Calculations with PBEsol in GPAW are run on one candidate at a time to find which of 9 crystals that contain fluorine has a volume per atom of 15.6 Å³, within 0.2 Å³.

Known values of mean atomic mass for all candidates are as follows.

```
candidate    structure  mean atomic mass (u)
BaAlBO3F2        P-62c                 32.64
SrSnF4            R-3m                 47.05
Ba6In2NF         Fm-3m                108.66
K2GaAgF6         Fm-3m                 36.98
Rb4TiPtF12       P-3m1                 45.16
RbKMn2F6         Fm-3m                 34.84
BaF2              Pnma                 58.44
K4MgNi3F12       Im-3m                 29.24
Sr2Cu2SeOF2       P4mm                 54.41
```

Earlier results suggest that, within crystals that contain fluorine, the volume per atom is mostly larger where the mean atomic mass is higher. This informs the next choice.

The search starts with BaF2, which gives 17.6 Å³. Too high, so the search moves to a lower mean atomic mass and takes Sr2Cu2SeOF2, with 54.41 u. The result is 15.5 Å³. Sr2Cu2SeOF2 meets the target with 15.5 Å³, after two runs.